This section describes a search for the biaxial strain in the (0001) plane that brings the effective hole mass of Al3Ga5Se8 (P3m1) to 0.239 mₑ, within 0.005 mₑ. All runs use PBE+D3(BJ) in VASP. The set of admissible settings is restricted to 0, +1, +2 and +3 %.

An initial calculation at 0 % yields 0.306 mₑ. At the extreme setting used first, the computed value is too high. The remaining settings lie on a single side, and +1 % is taken next. It gives 0.272 mₑ. A straight line through the last two runs reaches the target at about +2.0 %. The nearest available setting is +2 %, which gives 0.239 mₑ. This result is within the tolerance, and the search ends after three runs.